Calculations with PET-OMat-S in UPET are made, one candidate after another, to find which of 12 crystals that contain aluminium reaches a density of 3.363 g/cm³ within 0.200 g/cm³. As a guide, the table below gives the mean atomic mass, which is known for every candidate:

```
candidate  structure  mean atomic mass (u)
AlAuTe2         P3m1                   120
V2Al3As3         R32                    51
TiAlPdAs      Pmn2_1                    64
TiAl3       P6_3/mmc                    32
Al3Pt       P6_3/mmc                    69
AlMo4C3     P6_3/mmc                    56
ZrHfAlNi       F-43m                    89
AlInCdO4        Imma                    45
MnAl9CdMo      P-6m2                    42
Al3SbPN         P3m1                    41
Al2B3P5          R3m                    24
SrAlSn         P-6m2                    78
```

The choice follows a trend seen in earlier results for crystals that contain aluminium, in which a higher mean atomic mass mostly goes with a higher density.

The first calculation concerns AlAuTe2, and the result is 6.291 g/cm³. This is too high, so a crystal with a lower mean atomic mass is taken next: SrAlSn, whose mean atomic mass is 78 u. It gives 4.324 g/cm³. A straight line through the last two results places the target at a mean atomic mass of about 57 u. Of the remaining candidates, AlMo4C3 comes nearest (56 u), and it gives 7.716 g/cm³. The outcome for AlMo4C3 departs from what the mean atomic mass would suggest, moving away from the target. With this in mind, the search is continued. A lower mean atomic mass is called for, as the last value was too high. For Al2B3P5, with a mean atomic mass of 24 u, the calculation gives 2.651 g/cm³. On a linear estimate from the two most recent results, the target corresponds to a mean atomic mass near 28 u. The closest remaining candidate is TiAl3, at 32 u. Its result is 3.354 g/cm³. This crystal is the one sought, and the search concludes after five runs.